**Finding the share of Se replaced by S that gives BeSe (zinc blende) a target volume per atom**

We want the volume per atom of BeSe (zinc blende) to come to 16.21 Å³, give or take 0.10 Å³, and we look for the share of Se replaced by S that does this. Each run is a PET-OMAD-S calculation in UPET. Our choice is restricted to 0, 25, 50, 75 and 100 %, because these are the only settings at which a run can be done.

Our first calculation is at 50 %. It gives 15.49 Å³. We are below the target and need a second point to find the direction. At 100 % the result is 14.17 Å³. Fitting a straight line through the last two results gives about 23 %. The next run is at 25 %, as close as we can get, and it gives 16.18 Å³. Since this lies within the tolerance, we stop here.